## Search over pressure for a chosen mean nearest-neighbour distance of TaAlGe2O6 (Fm-3m)

The question is which pressure brings the mean nearest-neighbour distance of TaAlGe2O6 (Fm-3m) to 2.033 Å, within 0.002 Å. Each run uses PET-OMat-S in UPET. Runs can be made at 0, 2, 4, 6 and 8 GPa and at no other settings.

Run one: 0 GPa, with 2.065 Å. The value so far is too high. Since pressure usually brings the atoms closer together, the next run uses 2 GPa, which gives 2.056 Å. A straight line through the last two runs reaches the target at about 7.1 GPa. The nearest available setting, 8 GPa, gives 2.033 Å. That meets the target of 2.033 Å within tolerance. The search stops here, after three runs.